Adjusting biaxial strain in the (001) plane to reach a target strain normal to the plane in Mg3Cd4Te6Se (Cm)

This search looks for the biaxial strain in the (001) plane that brings the strain normal to the plane of Mg3Cd4Te6Se (Cm) to 2.5 % within 0.2 %. All runs use PBEsol in GPAW. Runs are possible only at the following settings: -2, -1, +1 and +2 %.

The first run, at +1 %, gives -1.2 %.

Our value at this stage is too low, and a crystal that is stretched in a plane usually gets thinner across it. The next setting is therefore -2 %, with a result of 2.4 %. Being within the tolerance, this result concludes the search.